## Matching a target formation energy among crystals that contain hafnium

The aim was to find which of 10 crystals that contain hafnium had a formation energy of -0.7028 eV/atom, within 0.0800 eV/atom. The formation energy was calculated with r2SCAN in the unnamed plane-wave code, one candidate at a time.

The volume per atom of each candidate was known from earlier calculations and is listed in the table below.

| candidate | structure | volume per atom (Å³) |
|---|---|---|
| HfTiCO | P4/mmm | 10.962 |
| HfTiN2 | P4/nmm | 10.700 |
| HfTiO4 | P-4m2 | 10.467 |
| Hf2AlCu | Heusler | 17.656 |
| ZrHfGe2O6 | Pmm2 | 13.867 |
| HfSiSn2O8 | Pm | 11.107 |
| NaHf2FeO6 | Amm2 | 13.665 |
| ZrHf2VN4 | P3m1 | 10.988 |
| HfSiGeSnO8 | Cmm2 | 10.399 |
| HfZnCu2Se4 | I-4 | 22.942 |

Earlier results for crystals that contain hafnium had shown that those with a larger volume per atom mostly had a higher formation energy. This guided the choice of candidates. The first candidate, ZrHf2VN4, gave a formation energy of -1.5872 eV/atom. A result that low called for a larger volume per atom. The next candidate, ZrHfGe2O6, with a volume per atom of 13.867 Å³, gave -2.4011 eV/atom. The result for ZrHfGe2O6 moved away from the target, against the rule of thumb, so the volume per atom was not all that counted. The search went on. Since the value was below the target, the search moved to a larger volume per atom with HfZnCu2Se4, at 22.942 Å³, which gave -0.7479 eV/atom. The result matched the target of -0.7028 eV/atom within the tolerance, so this crystal was the one sought.